**Selecting from films with (100) faces a crystal with a required electron affinity**

Which of 9 films with (100) faces has an electron affinity of 4.7 eV, within 0.1 eV? To find out, the electron affinity was calculated for one candidate after another with revPBE in GPAW 26.7.0. The crystal structures had already been relaxed with PBE before these calculations were done. The band gap of each candidate is already known from earlier calculations and is listed in the table below.

```
candidate          crystal structure                    film  band gap (eV)
Al4Ga2Sb3As3(100)                  –  8 Å, Sb at the surface          0.632
AlGa4P5(100)                    Imm2                   3.9 Å          2.093
AlGa2P2N(100)                   Imm2                   3.6 Å          1.187
YClO(100)                     P4/nmm                   9.8 Å          4.255
Ga4SbAsP2(100)                     –  8 Å, Sb at the surface          1.475
Al2GaAs3(100)                      –  8 Å, As at the surface          1.187
ZnGeN2(100)                   Pna2_1                   8.3 Å          1.123
Al4Ga2As3P3(100)                   –   8 Å, P at the surface          1.273
Al4GaAs2P3(100)                 Imm2                   5.9 Å          0.442
```

In earlier results for films with (100) faces, the band gap and the electron affinity mostly move in opposite directions, with a larger band gap going with a smaller electron affinity, and this guided the choice.

The first candidate is YClO(100), and its electron affinity comes out as 1.6 eV. As this is too low, a crystal with a smaller band gap was needed, and Al4Ga2Sb3As3(100), at 0.632 eV, gives 3.9 eV. Since the result is too low, I moved to Al4GaAs2P3(100), whose band gap is smaller at 0.442 eV, and this gives 4.9 eV. The search therefore ended without a match. On the basis of the results so far and the rule guiding the search, the crystal being sought should have a band gap between 0.442 eV and 0.632 eV, yet none of the untried candidates falls within that range. The closest result was that of Al4GaAs2P3(100), at 4.9 eV.